**Target change in volume per atom within indium-doped crystals**

The target is a change in volume per atom of 3.71 %, within 0.10 %. The candidates are 14 indium-doped crystals. One candidate at a time is calculated with PBE in the unnamed plane-wave code. The distance to the site's neighbours of every candidate is known from earlier calculations. It is listed below.

| candidate | crystal structure | defect | mean distance to neighbours (Å) |
|---|---|---|---|
| ZnHg2Te3 | C2 | In-doped, cell of 24 atoms | 2.944 |
| Si5Sn2Pb | Cm | In-doped, cell of 32 atoms | 2.639 |
| ZrPdSn | half-Heusler | In-doped, cell of 24 atoms | 2.788 |
| CaMnF4 | I4/mcm | In-doped, cell of 24 atoms | 2.459 |
| HfGe2Sn | R3m | In-doped, cell of 28 atoms | 2.720 |
| MgRh2O4 | spinel | In-doped, cell of 56 atoms | 2.155 |
| MgZnO2 | Cmmm | In-doped, +1.6% biaxial strain in the (001) plane, cell of 32 atoms | 2.123 |
| Cd6TeSe5 | P3m1 | In-doped, cell of 36 atoms | 2.756 |
| TiMn2SnO6 | R3 | In-doped, cell of 40 atoms | 2.202 |
| Si3Ge2 | C2/m | In-doped, cell of 40 atoms | 2.576 |
| Si2GeSn | Pm | In-doped, +1.5% biaxial strain in the (010) plane, cell of 32 atoms | 2.600 |
| SiGe3O8 | P2/m | In-doped, cell of 48 atoms | 2.104 |
| Cu3HgC | R-3m | In-doped, cell of 35 atoms | 2.847 |
| Ni2AuSn | P4/mmm | In-doped, cell of 32 atoms | 2.799 |

For indium-doped crystals, the distance to the site's neighbours and the change in volume per atom tend to move in opposite directions. A larger distance to the site's neighbours usually means a smaller change in volume per atom. The search uses this pattern.

The calculation for In-doped MgRh2O4 comes first. Its change in volume per atom is 1.41 %. A result that is too low calls for a smaller distance to the site's neighbours. The candidate In-doped SiGe3O8 has 2.104 Å. It yields 3.66 %. This crystal is the one that was looked for.